Out of 11 crystals that contain zirconium, one with a volume per atom of 24.5 Å³ is wanted, within 0.3 Å³. The volume per atom of each candidate is calculated separately, with PET-MAD-S 1.6 in UPET.

The following table gives the mean atomic mass of every candidate. These values are known beforehand.

<table>
<tr><th>candidate</th><th>structure</th><th>mean atomic mass (u)</th></tr>
<tr><td>Zr2Ti3N5</td><td>R-3m</td><td>40</td></tr>
<tr><td>ZrSi4GeN8</td><td>R3m</td><td>28</td></tr>
<tr><td>Zr2CN</td><td>Pmmn</td><td>52</td></tr>
<tr><td>Sc3ZrN4</td><td>Pm-3m</td><td>35</td></tr>
<tr><td>ZrAg5</td><td>P4/mmm</td><td>105</td></tr>
<tr><td>ZrTa3C4</td><td>R-3m</td><td>85</td></tr>
<tr><td>CsRbZrF6</td><td>P-3m1</td><td>47</td></tr>
<tr><td>Zr4Hf3N7</td><td>Immm</td><td>71</td></tr>
<tr><td>ZrTiSiGe</td><td>Pm</td><td>60</td></tr>
<tr><td>ZrHfTi2Si8</td><td>Amm2</td><td>49</td></tr>
<tr><td>ZrTe</td><td>WC type</td><td>109</td></tr>
</table>

The selection is guided by a trend seen in earlier results for crystals that contain zirconium: a higher mean atomic mass mostly comes with a larger volume per atom. First, Zr2CN is calculated, giving 12.5 Å³. This is too low, so the next candidate has a higher mean atomic mass: ZrTe, whose mean atomic mass is 109 u. It gives 24.4 Å³. This crystal meets the requirement, and the search ends here.